Which of 10 crystals that contain indium has a volume per atom of 24.87 Å³, to within 0.70 Å³? The volume per atom is calculated for one candidate at a time, with PBE in VASP. The mean atomic mass needs no calculation, as it is known for all candidates. It is shown in the table below.

```
candidate            mean atomic mass (u)
InRu2 (cubic Laves)                 105.7
In3H (P6/mmm)                        86.4
TiIn5 (P-62m)                       103.7
InAs (wurtzite)                      94.9
InAs3 (Fm-3m)                        84.9
InSbTe3 (Immm)                      123.9
In3Sb2As (I-4m2)                    110.5
In2O3 (Ia-3)                         55.5
LiIn4 (P-3m1)                        93.2
In2C (CdI2 type)                     80.6
```

Previous work on crystals that contain indium shows that a higher mean atomic mass mostly comes with a larger volume per atom, which gives us a sensible order in which to try the candidates. Our first candidate, In2O3, gives 13.63 Å³. Too low. A higher mean atomic mass should help, so InAs3 is next, with a mean atomic mass of 84.9 u. It gives 20.83 Å³. From a straight line through the two most recent results, we need a mean atomic mass of about 101.4 u. TiIn5, with 103.7 u, is the closest of the remaining candidates and gives 24.56 Å³. As this falls within the tolerance, the search ends with this crystal, after three runs in total.